The task is to find, among 13 crystals of the NiAs type, one whose elastic constant C13 is 84.0 GPa, within 3.0 GPa. I calculate candidates one by one with PET-OMAD-S in UPET 0.3.1. Earlier calculations give the mean nearest-neighbour distance for each candidate, listed below.

| candidate | mean nearest-neighbour distance (Å) |
|---|---|
| VAs | 2.4745 |
| TiS | 2.4475 |
| TiO | 2.1353 |
| AlSb | 2.8489 |
| HfN | 2.2482 |
| ScSe | 2.7140 |
| CdS | 2.7162 |
| BaO | 2.7237 |
| ScS | 2.5942 |
| NiAs | 2.4237 |
| AuSn | 2.8163 |
| VP | 2.3695 |
| CoBi | 2.6379 |

Among crystals of the NiAs type, a larger mean nearest-neighbour distance mostly goes with a lower elastic constant C13, according to earlier results. That guides which candidate I try.

First comes AlSb. Its elastic constant C13 is 46.1 GPa.

The result falls short, so a crystal with a smaller mean nearest-neighbour distance comes next. For ScS (2.5942 Å) I get 85.5 GPa.

This lies within the tolerance, so the search ends with this crystal after two runs.